Calculations with WC in FLEUR search 14 crystals with the zinc-blende structure for a density of states near the Fermi level of 0.45 states/eV per atom, within 0.04 states/eV per atom, one candidate at a time. The crystal structures rest on a relaxation with PBEsol, carried out before the present calculations.

For every candidate, the mean atomic mass is available beforehand and appears in the table below.

<table>
<tr><th>candidate</th><th>mean atomic mass (u)</th></tr>
<tr><td>BiAs</td><td>142.0</td></tr>
<tr><td>GaBi</td><td>139.4</td></tr>
<tr><td>HfN</td><td>96.2</td></tr>
<tr><td>MnTe</td><td>91.3</td></tr>
<tr><td>FeSi</td><td>42.0</td></tr>
<tr><td>GeSn</td><td>95.7</td></tr>
<tr><td>CuTe</td><td>95.6</td></tr>
<tr><td>CuSe</td><td>71.3</td></tr>
<tr><td>PtGe</td><td>133.9</td></tr>
<tr><td>AlIn</td><td>70.9</td></tr>
<tr><td>CuO</td><td>39.8</td></tr>
<tr><td>TaC</td><td>96.5</td></tr>
<tr><td>CuS</td><td>47.8</td></tr>
<tr><td>NiSe</td><td>68.8</td></tr>
</table>

For crystals with the zinc-blende structure, earlier results link a higher mean atomic mass to a lower density of states near the Fermi level in most cases, and the search relies on this link.

The first candidate is AlIn, and its density of states near the Fermi level is 0.74 states/eV per atom.

Too high, so we pick a crystal with a higher mean atomic mass. The choice is CuTe, at 95.6 u, which gives 0.72 states/eV per atom.

Since the value is too high, the search moves to PtGe, whose mean atomic mass is higher at 133.9 u. Its result is 0.43 states/eV per atom.

The search therefore ends with this crystal, after three runs.